Screening crystals that contain titanium for a given formation energy

Here we search 12 crystals that contain titanium for a formation energy of −1.950 eV/atom, allowing 0.100 eV/atom. The calculations use r2SCAN in VASP and treat one candidate at a time. The following table gives the mean nearest-neighbour distance for each candidate, as obtained in earlier calculations.

```
candidate,structure,mean nearest-neighbour distance (Å)
TiMnIrGe,F-43m,2.5873
Sc2TiInO6,R3,2.0550
Ti3Co2Si3,Cmcm,2.3539
Ti3Nb3Al2C4,P3m1,2.2612
TiAl4Mo,Amm2,2.6679
Ti3TaSi2Ge2,Pmmm,2.6031
Hf3TiO8,P2/m,2.0287
TiNb2CoCu6,P4mm,2.4958
ZrHf4Ti3O4,Cm,2.2191
ZrTiN2,R-3m,2.1889
TiSe,NiAs type,2.6016
TiSnPb2O6,R3m,2.0793
```

The choice is guided by what earlier results show for crystals that contain titanium. Within this group, a larger mean nearest-neighbour distance mostly comes with a higher formation energy. We begin with Ti3Nb3Al2C4, which gives −0.813 eV/atom. Since the value is too high, the next candidate should have a smaller mean nearest-neighbour distance. We take Sc2TiInO6, with 2.0550 Å, which gives −3.140 eV/atom. A linear estimate gives a mean nearest-neighbour distance of about 2.1604 Å. Among the remaining candidates, ZrTiN2 comes closest at 2.1889 Å. It gives −1.935 eV/atom. That matches the target of −1.950 eV/atom, so this is the crystal we wanted, and the search is complete after three runs.